Here I looked for the pressure that gives Nb2W2Mo3 (R3m) a lattice parameter c of 43.462 Å, allowing a deviation of 0.050 Å. All runs used PBEsol in SIESTA. One thing to be aware of is that the setting cannot be varied freely. Runs are possible at 0, 5, 10 and 20 GPa and at no other values.

The first run, at 0 GPa, gives 43.948 Å.

The current result is too high, and pressure usually shortens the lattice parameters. Putting those two together, the next setting to try was 10 GPa. It gave 43.462 Å.

That is close enough to 43.462 Å, so no further runs were needed.